The aim is to find, among 8 crystals of the WC type, one with a Young's modulus of 78.8 GPa (tolerance 10.0 GPa). Each candidate is calculated in turn with PBE in VASP 6.6.1. Each candidate's formation energy, from earlier calculations:

| candidate | formation energy (eV/atom) |
|---|---|
| AgAu | -0.0365 |
| PdIr | 0.1744 |
| MoP | -0.6789 |
| ZnCd | 0.0955 |
| MoN | -0.3325 |
| MoC | -0.1899 |
| HfMn | 0.2443 |
| CoCu | 0.1483 |

For crystals of the WC type, earlier results mostly pair a higher formation energy with a lower Young's modulus, and this guides the search. We start with ZnCd, which gives 28.8 GPa. Since the value is too low, we pick MoC with its lower formation energy (-0.1899 eV/atom) and obtain 595.5 GPa. Above the target, hence AgAu next, whose formation energy of -0.0365 eV/atom is higher. Result: 73.5 GPa. After three runs, AgAu gives 73.5 GPa and meets the target of 78.8 GPa.